Problem: which of 15 crystals of space group R-3m that contain nitrogen has an effective hole mass of 0.409 mₑ, to within 0.020 mₑ? We calculate the effective hole mass with r2SCAN in VASP, one candidate at a time. Before the calculations, all structures were relaxed with a different method, PBEsol. Previous calculations have already given the band gap of all candidates, summarised below.

<table>
<tr><th>candidate</th><th>band gap (eV)</th></tr>
<tr><td>YSc2Al2N5</td><td>0.831</td></tr>
<tr><td>InBN2</td><td>0.772</td></tr>
<tr><td>Si3Ge3N8</td><td>3.179</td></tr>
<tr><td>YGa4N5</td><td>1.152</td></tr>
<tr><td>Sc4AlN5</td><td>0.510</td></tr>
<tr><td>Sc2AlInN4</td><td>1.811</td></tr>
<tr><td>ZnGeN2</td><td>1.245</td></tr>
<tr><td>YAl4N5</td><td>0.743</td></tr>
<tr><td>MgGeN2</td><td>2.987</td></tr>
<tr><td>Sc2Al2GaN5</td><td>1.049</td></tr>
<tr><td>YSc2InN4</td><td>1.106</td></tr>
<tr><td>Sc2InBN4</td><td>1.656</td></tr>
<tr><td>YGaN2</td><td>2.003</td></tr>
<tr><td>YScIn2N4</td><td>1.532</td></tr>
<tr><td>Sc2GaInN4</td><td>2.133</td></tr>
</table>

Previous results for crystals of space group R-3m that contain nitrogen indicate that the effective hole mass is mostly larger when the band gap is larger. That helps us choose among the candidates.

We start with InBN2 and obtain 0.470 mₑ. That is too high, so the next candidate has a smaller band gap: Sc4AlN5, with 0.510 eV. It gives 0.403 mₑ. So this is the crystal we were looking for.